Which of 10 crystals that contain mercury has a bulk modulus of 51.25 GPa, within 0.70 GPa? We calculate the bulk modulus with PET-OMat-S in UPET 0.3.1, one candidate after another.

The table below collects the volume per atom of every candidate from earlier calculations.

\begin{tabular}{lrr}
\hline
candidate & structure & volume per atom (Å³) \\
\hline
HgCdSe2 & P3m1 & 30.38 \\
Ag2HgGeTe3Se & Ama2 & 31.83 \\
CdHgSeS & Pmm2 & 28.42 \\
Cd2HgTe2Se & I-4m2 & 34.30 \\
MgHgS2 & R3m & 24.95 \\
MgCdHg2Te3S & Amm2 & 33.31 \\
CdHg2S3 & Imm2 & 26.69 \\
Mg3HgSeS3 & P3m1 & 24.97 \\
Mn2HgTe3 & I-4m2 & 33.53 \\
K3NaHg8 & P3m1 & 31.28 \\
\hline
\end{tabular}

Earlier results establish a rule that holds for crystals that contain mercury: as the volume per atom rises, the bulk modulus mostly falls. This rule steers the search.

The first candidate is K3NaHg8, and its bulk modulus comes out as 14.43 GPa.

The result is too low. A smaller volume per atom points to MgHgS2, with 24.95 Å³, and the calculation gives 51.88 GPa.

With this value within the tolerance, the search has found its crystal after two runs.